The target is a minimum direct gap of 1.682 eV for GaAlP2 (P3m1), with an accepted deviation of 0.002 eV. The required strain along [11-20] under uniaxial stress is found from a series of optB88-vdW calculations in SIESTA 5.4.2. The geometries are those obtained from an earlier relaxation with PBE. The available settings are limited to -1.5, -0.75, 0, +0.75 and +1.5 %, and no runs are possible at other values.

The first run is made at 0 % and gives 1.665 eV. Because a single run gives no indication of how the setting should be changed to raise the value, a second run is performed at −0.75 %. The result is 1.677 eV. Moving on in the same direction, a run at −1.5 % is made, giving 1.682 eV. This result is accepted as within the tolerance, and the search is concluded.